The question is which of the 16 crystals of space group R-3m that contain tin reaches a density of 7.1 g/cm³ within 0.1 g/cm³. Each candidate gets its own calculation with PBEsol in VASP 6.6.1. For all candidates the mean atomic mass is known in advance.

| candidate | mean atomic mass (u) |
|---|---|
| SnPb4Te5 | 158.55 |
| BeSnSe2 | 71.42 |
| SnPb4Se5 | 134.24 |
| SnPb4Se3S2 | 124.85 |
| CeSnO4 | 53.80 |
| AgSn | 113.29 |
| Au3Pd3Sn2 | 143.45 |
| Cd4SnSe3S2 | 86.94 |
| GeSn4 | 109.49 |
| Sn | 118.71 |
| Sn2SeO3 | 60.73 |
| AlCo3SnS2 | 55.23 |
| GaCo3SnS2 | 61.34 |
| InCo3SnS2 | 67.78 |
| Co3Sn2S2 | 68.33 |
| MgSnTe2 | 99.55 |

Earlier results for crystals of space group R-3m that contain tin show that a higher mean atomic mass mostly goes with a higher density. This guides the choice among the candidates.

The search starts with AlCo3SnS2. The result is 6.5 g/cm³. The value is too low. So the next pick is InCo3SnS2, whose mean atomic mass is higher, at 67.78 u. It gives 7.5 g/cm³. Joining the last two results with a straight line gives a target mean atomic mass of about 62.76 u. Next is GaCo3SnS2, the closest left at 61.34 u. It gives 7.2 g/cm³. This is the crystal sought. The search took three runs.